Selection of crystals that contain germanium by volume per atom

To find which of 14 crystals that contain germanium came to a volume per atom of 17.73 Å³, within 0.60 Å³, candidates were calculated singly in MACE 0.3.16 with MACE-MPA-0. The mean atomic mass was already known for each candidate and is listed below.

| candidate | structure | mean atomic mass (u) |
|---|---|---|
| TiGeO4 | Immm | 30.7 |
| Si3GeSn2N8 | Pm | 36.2 |
| Ge3PbTeSe3 | P4/mmm | 98.7 |
| Zn4SiGeSn2O12 | R3 | 39.6 |
| TiVGe2 | P4/mmm | 61.0 |
| Pt3Ge | C2/m | 164.5 |
| Li2GeC | P6_3/mmc | 24.6 |
| HfSi2GeO8 | P2 | 36.3 |
| HfSi2Ge4SnO16 | C2/m | 37.5 |
| Si2Ge3Pb | C222_1 | 80.2 |
| HfGe2SnO8 | P2/m | 47.5 |
| Si11Ge3C2 | Cm | 34.4 |
| Si2GeSnO8 | Pmmm | 31.3 |
| Ti2Ga2GeSn | P4mm | 71.1 |

Among crystals that contain germanium, a higher mean atomic mass had mostly gone with a larger volume per atom in earlier results. The choice was guided by this.

For the first candidate, HfSi2GeO8, the result was 10.55 Å³.

To raise the value, Si2Ge3Pb was calculated next, its mean atomic mass being 80.2 u and thus higher. The result was 24.57 Å³.

A straight line through the last two results put the target at a mean atomic mass of about 58.8 u. Of the remaining candidates, TiVGe2 came nearest, at 61.0 u, and it gave 16.20 Å³.

Taking a linear estimate through the two latest results, the target corresponded to a mean atomic mass of about 64.5 u. Ti2Ga2GeSn came nearest with 71.1 u and gave 18.00 Å³.

As this crystal met the target of 17.73 Å³, it was taken as the result of the search.